The aim is to find the pressure at which Cu3Ag3Sn2 (Pmm2) has a mean nearest-neighbour distance of 2.7083 Å to within 0.0030 Å, using AM05 in SIESTA. We can carry out calculations at 0, 2.5, 5 and 10 GPa, and at no other settings.

The first run, at 5 GPa, gives 2.7339 Å. The current value is too high. As pressure usually brings the atoms closer together, 10 GPa is the sensible next step, and it gives 2.7082 Å. This is close enough to 2.7083 Å, and the search ends after two runs. An interpolation puts exactly 2.7083 Å at about 9.98 GPa.